One by one, 11 crystals of space group C2/m are calculated with HSE06 in VASP, with the goal of finding a minimum direct gap of 5.197 eV within 0.100 eV. Structural relaxation had been carried out beforehand with rev-vdW-DF2, and these structures were used without change.

Each candidate's mean atomic mass, known beforehand, appears in the table below.

| candidate | mean atomic mass (u) |
|---|---|
| V2PbO6 | 45.01 |
| GeSnCl4 | 55.52 |
| SnPbCl4 | 77.95 |
| HgZnTe2 | 130.29 |
| AlBN2 | 16.45 |
| GeBiSbTe4 | 130.54 |
| MnBiS3 | 72.02 |
| MnPSe3 | 64.56 |
| MnPO3 | 26.78 |
| ZnSnO2 | 54.02 |
| FeTe2C2N2 | 51.87 |

Within crystals of space group C2/m, earlier results link a higher mean atomic mass to a smaller minimum direct gap in most cases, which offers a guide for the search.

A first calculation on FeTe2C2N2 yields 2.548 eV. Since the value is too low, we move to a crystal with a lower mean atomic mass, namely MnPO3 at 26.78 u. Its result is 5.150 eV. This crystal is therefore the one being looked for, and the search stops.